Which of these 8 crystals that contain hafnium has a minimum direct gap of 2.113 eV, within 0.030 eV? We calculate the minimum direct gap one candidate at a time with vdW-DF-cx in VASP 6.6.1. Structure relaxation was done first, with r2SCAN, and the values here build on those structures.

Here is the mean atomic mass of every candidate, which we know beforehand.

| candidate | structure | mean atomic mass (u) |
|---|---|---|
| Ba3HfGeO7 | I4mm | 64.59 |
| HfO2 | Pnma | 70.16 |
| HfSi5N8 | Pm | 30.78 |
| Sr3HfTiO7 | I4mm | 50.10 |
| SrHfSnPbO6 | Pmmm | 68.80 |
| Sr3HfGeO7 | I4mm | 52.16 |
| BaSrHfSnO6 | Pmmm | 61.81 |
| HfO2 | P2_1/c | 70.16 |

In earlier results for crystals that contain hafnium, the minimum direct gap was mostly larger where the mean atomic mass was higher. This tells us which candidate to try next. Starting with HfO2 (Pnma), we get 3.370 eV. That is too high, so the next pick has a lower mean atomic mass: Sr3HfTiO7, at 50.10 u. It gives 2.100 eV. This is the crystal we were after, found after two runs.